Suppose we need MoTe2 (single layer) with a minimum direct gap of 1.24 eV, within 0.01 eV. Which strain along the line at right angles to a shortest lattice vector under uniaxial stress achieves this? Calculations with PW91 in PySCF 2.15.1 will tell. The crystal structures used here had previously been relaxed with LDA. Calculations are available only at the following settings: 0, +1.5, +3 and +4.5 %.

A first calculation at +4.5 % returns 1.06 eV.

Since the opening run sat at an end of the available settings and fell short of the target, the search can move in one direction only. The next candidate is +1.5 %, which yields 1.19 eV.

A straight line through the last two runs reaches the target at about +0.3 %. The nearest available setting is 0 %, which gives 1.24 eV.

With this result inside the tolerance, the search ends after three runs.

Below, the runs just described are set out in the order they were performed.

```
strain (%)  minimum direct gap (eV)
4.5                            1.06
1.5                            1.19
0                              1.24
```